Which share of Sn replaced by Ge gives Sn3Se4S2 (single layer) the lattice parameter b we want?

For Sn3Se4S2 (single layer), which share of Sn replaced by Ge gives a lattice parameter b of 9.463 Å, within 0.040 Å? I find out by running PBEsol calculations in GPAW. Keep in mind that the calculations cover just 0, 33.3, 50 and 83.3 %. Values in between were not computed.

I start at 83.3 % and get 9.390 Å.

My first run already used a setting at one end of the range, and its value came out too low. That leaves only settings on one side, so I try 33.3 % next. It gives 9.696 Å.

The runs at 33.3 % and 83.3 % lie on either side of the target. I pick 50 % between them and get 9.596 Å.

The search ends without a match. The target of 9.463 Å lies between the results for 50 % and 83.3 %, which are neighbours, yet both miss the tolerance. I report 83.3 % as the closest, with 9.390 Å. Interpolating linearly between the two gives about 71 %.

The table below lists all the runs I have just described, in the order in which I made them.

```
share replaced (%)  b (Å)
83.3                9.390
33.3                9.696
50                  9.596
```